The pressure at which the change in volume per atom of InAs (zinc blende) reaches -4.436 %, within 0.200 %, is sought by calculations with r2SCAN+rVV10 in VASP. Calculations are available for 1, 2, 3 and 4 GPa only.

The first calculation, at 2 GPa, results in -3.046 %. With the value too high and only one run available, the direction is unknown. A second run is therefore made at 1 GPa, giving -1.589 %. A straight line through the last two runs reaches the target at about 3.0 GPa. The nearest available setting, 3 GPa, gives -4.394 %. The target of -4.436 % is met within the tolerance, and the search is stopped.